This section finds the pressure that gives Cs3AuTe (P6_3/mmc) a minimum direct gap of 1.39 eV. The tolerance is 0.08 eV. PBEsol calculations in VASP 6.6.1 are used. Only the settings 0, 1, 2 and 4 GPa can be used.

We start at 0 GPa. The result is 2.00 eV. The search started at an end of the range. That result is too high. The remaining settings all lie on one side. We run 2 GPa next and obtain 1.40 eV. That is close enough to 1.39 eV. No further runs are needed.